For TiFe2Sn (Heusler), the biaxial strain in the (001) plane is to be found at which the strain normal to the plane equals -0.8 % within 0.2 %. To this end, a series of calculations is performed in the chgnet package with CHGNet 0.3.0. Runs were possible at -1, -0.5, +0.5 and +1 % only, and the discussion below is confined to these settings.

The first calculation, at +1 %, gives -1.3 %. At -0.5 %, the calculation gives 0.8 %. This setting was selected because the preceding value was too low and because a crystal that is stretched in a plane usually gets thinner across it. Drawing a straight line through the two most recent results, the target would be met at approximately +0.64 %. The calculation is therefore made at +0.5 %, the nearest available setting, and gives -0.8 %. With this result, the target of -0.8 % is met within the tolerance, and the search concludes after three runs.

All calculations discussed in this section are summarised below in chronological order.

| strain (%) | normal strain (%) |
|---|---|
| 1 | -1.3 |
| -0.5 | 0.8 |
| 0.5 | -0.8 |